A chosen effective electron mass sought among crystals with the cubic perovskite structure

Target: an effective electron mass of 0.263 mₑ within 0.010 mₑ, among 11 crystals with the cubic perovskite structure. Each candidate is calculated in turn with r2SCAN in VASP. Below are the band gaps of all candidates, as calculated earlier.

```json
[
  {"candidate": "TiGeO3", "band gap (eV)": 2.38},
  {"candidate": "CaHfO3", "band gap (eV)": 4.29},
  {"candidate": "NaNiF3", "band gap (eV)": 3.27},
  {"candidate": "CaLiH3", "band gap (eV)": 1.84},
  {"candidate": "CsCaH3", "band gap (eV)": 3.63},
  {"candidate": "AlBiO3", "band gap (eV)": 2.08},
  {"candidate": "PbZrO3", "band gap (eV)": 2.82},
  {"candidate": "GaBiO3", "band gap (eV)": 1.77},
  {"candidate": "KPbBr3", "band gap (eV)": 2.04},
  {"candidate": "SrHfO3", "band gap (eV)": 4.34},
  {"candidate": "CsCdCl3", "band gap (eV)": 2.46}
]
```

Among crystals with the cubic perovskite structure, those with a larger band gap have mostly had a larger effective electron mass in earlier results, which guides the search.

Candidate 1 is SrHfO3, with an effective electron mass of 0.481 mₑ.

Above the target, so a smaller band gap is tried next. CaHfO3, at 4.29 eV, gives 0.512 mₑ.

For CaHfO3 the value went the wrong way, so band gap is not the only factor. Continuing. With the value too high, CsCaH3 is chosen next for its smaller band gap of 3.63 eV. The calculation returns 0.466 mₑ.

The value is above the target, so the next candidate has a smaller band gap. This is PbZrO3 (2.82 eV), which gives 0.289 mₑ.

Linear estimate for band gap: about 2.70 eV. Next CsCdCl3, the nearest remaining at 2.46 eV: 0.269 mₑ.

Close enough to 0.263 mₑ, so this is the crystal sought.